Among 16 crystals of space group R3m that contain oxygen, which one reaches a band gap of 2.00 eV, to within 0.20 eV? Candidates are calculated one by one with PBE in VASP. The candidates and their known mean atomic masses are:

| candidate | mean atomic mass (u) |
|---|---|
| Cd2SO | 68.22 |
| BaTiO3 | 46.64 |
| CsZnSbO3 | 61.34 |
| In2Te2O | 100.17 |
| Al3BiO3 | 48.27 |
| Bi2Te2O | 137.83 |
| HfSiO4 | 45.10 |
| NaCNO | 16.25 |
| Al3Bi2O | 85.82 |
| La3Hf2O3 | 102.71 |
| In3BiO3 | 85.92 |
| Zn3In4O | 83.93 |
| H3ClO | 10.89 |
| CeO2 | 57.37 |
| InGaZnO4 | 44.85 |
| Y3ScO6 | 40.77 |

For crystals of space group R3m that contain oxygen, earlier results suggest that a higher mean atomic mass mostly goes with a smaller band gap, and the choice of candidates follows this.

1. First candidate: NaCNO, with a band gap of 4.43 eV.
2. Too high, so I pick CsZnSbO3, whose mean atomic mass is higher at 61.34 u. Its result is 1.89 eV.

This is the crystal that was looked for, so the search ends here.